Which share of Ge replaced by C gives Si3Ge4Sn (Cm) the lattice parameter b we want

The question here is at which share of Ge replaced by C the lattice parameter b of Si3Ge4Sn (Cm) reaches 3.89 Å, within 0.02 Å. We answer it with GFN1-xTB calculations in tblite 0.8.0. Runs can only be done at the following settings: 0, 6.25, 12.5 and 25 %.

The first run, at 0 %, gives 4.08 Å. The first run already used the setting at one end of the range, and the result came out too high. That leaves only the settings on one side, so the next run uses 12.5 %, which gives 3.88 Å. That lands within the tolerance, so we are done after two runs.